Search of crystals that contain aluminium for a specified value of band gap

Among 13 crystals that contain aluminium, which one has a band gap of 2.55 eV, to within 0.20 eV? Candidates are calculated one after the other with LDA in FLEUR. The geometries were taken from an earlier relaxation carried out with PBEsol.

For all candidates, the mean atomic mass is available in advance. The values are as follows.

```
candidate           mean atomic mass (u)
TaAl (P4/mmm)                     103.97
AlCoCu2 (P4/mmm)                   53.25
Al3InN4 (C2/m)                     31.47
Al3Pt (C2/m)                       69.01
LaLuAl2O6 (R32)                    46.38
YAl8Ru4 (I4/mmm)                   54.54
LaTiAlGeO6 (F-43m)                 38.24
La2AlGaO6 (C2/m)                   47.05
AlInAs2 (R3m)                      72.91
AlGaIr2 (P4/mmm)                  120.29
Ga3AlN4 (R-3m)                     36.52
Al2SbP (P3m1)                      51.67
Eu2Al3In (R-3m)                    83.28
```

Earlier results for crystals that contain aluminium show that those with a higher mean atomic mass mostly have a smaller band gap. This relation is used to guide the choice of candidates. For Eu2Al3In, the first crystal considered, the calculation gives 0.00 eV. Since the result falls short of the target, the next candidate should have a lower mean atomic mass. LaTiAlGeO6, at 38.24 u, is selected and yields 2.53 eV. The target of 2.55 eV is met by LaTiAlGeO6, which gives 2.53 eV. In total, two runs were required.